# PtMo (Pmma): setting the volume per atom by biaxial strain in the (010) plane

This section looks for the biaxial strain in the (010) plane that brings the volume per atom of PtMo (Pmma) to 14.55 Å³ within 0.02 Å³. Each run is an HSE06 calculation in the unnamed plane-wave code. The available settings are -2.4, -1.6, -0.8 and 0 %. Nothing in between can be computed.

The first run, at −0.8 %, gives 14.72 Å³. The result so far is too high. Since stretching a crystal usually gives it more volume, the next run uses −2.4 %, which gives 14.42 Å³. Drawing a straight line through the last two results, the target lies near −1.71 %. The nearest available setting, −1.6 %, gives 14.56 Å³. That is close enough to 14.55 Å³, and the search ends after three runs.